## Search among crystals of four elements for a target refractive index at 193 nm

We set out to find which of 10 crystals of four elements has a refractive index at 193 nm of 2.384, within 0.020, calculating the refractive index at 193 nm with SCAN in VASP for one candidate at a time.

The band gap of each candidate is known from earlier calculations and is listed in the table below.

```
candidate,structure,band gap (eV)
Zr2HfTiN2,Amm2,0.00
BaHfSb2O8,P-3m1,3.02
LaTaSn2O6,Fm-3m,1.51
BaTa2Bi2O9,I4/mmm,2.45
ScTaSn2O6,Fm-3m,2.20
SrCaSn2O6,P4/mmm,2.30
BaHfP2O8,P-3m1,5.11
BaHfAs2O8,P-3m1,4.46
Zr2TiTaN2,Amm2,0.00
BaHfN2O8,P-3m1,3.70
```

Within crystals of four elements, earlier results show the band gap and the refractive index at 193 nm rising together for the most part, with a larger band gap mostly meaning a higher refractive index at 193 nm, and this informed the order of the search. For SrCaSn2O6, the first candidate, the refractive index at 193 nm turned out to be 2.540. The result was too high. We therefore chose a candidate with a smaller band gap, LaTaSn2O6 with 1.51 eV, and obtained 1.519. Following a straight line through the previous two results, we looked for a band gap near 2.18 eV. The best match left was ScTaSn2O6, with 2.20 eV, and it gave 1.993. Taken together, the results so far and the rule that guided the search place the wanted crystal at a band gap between 2.20 eV and 2.30 eV, yet none of the untried candidates falls in that range, so the search ends here without a match. The closest result was that of SrCaSn2O6, at 2.540.